Among 11 crystals of space group Pm-3m that contain tellurium, the search looks for a transverse speed of sound of 2.204 km/s, allowing 0.040 km/s. Each candidate is calculated separately with PBEsol in Quantum ESPRESSO 7.5. The following table gives the mean atomic mass of each candidate, known before the search.

```
candidate	mean atomic mass (u)
Sn3PbTe4	134.22
Ca4TeSe3	65.60
Ba3PbTe4	141.20
Sr3PbTe4	122.56
Ba4TeS3	96.64
Pb4TeSe3	149.16
La4PTe3	121.18
La4P3Te	97.02
SrCa3Te4	89.78
Pb4TeS3	131.57
Li8Te3S	39.20
```

Earlier results for crystals of space group Pm-3m that contain tellurium show that those with a higher mean atomic mass mostly have a lower transverse speed of sound. This guides the choice of candidates. The search starts with Pb4TeSe3, which gives 1.851 km/s. Too low. A crystal with a lower mean atomic mass is chosen, La4PTe3 (121.18 u), and gives 2.216 km/s. This matches 2.204 km/s within the tolerance. The search ends here.